### Thickness of a film with (110) faces as a handle on the band gap of SrS (rock salt)

Here's a search for the thickness of a film with (110) faces at which SrS (rock salt) has a band gap of 2.47 eV (tolerance 0.03 eV). All runs are SCAN, done in VASP 6.6.1. For the geometries, I used structures that had already been relaxed with r2SCAN, a different method. The calculations can only be done at 4.2, 8.5, 12.7 and 16.9 Å. Any answer has to come from that set.

I started at 12.7 Å and got 2.56 eV.

Too high. With only one point it isn't clear which way to move, so I tried 8.5 Å next and got 2.71 eV.

Since the step went the wrong way, I tried 16.9 Å on the other side instead, which gives 2.48 eV.

This one is inside the tolerance, which ends the search.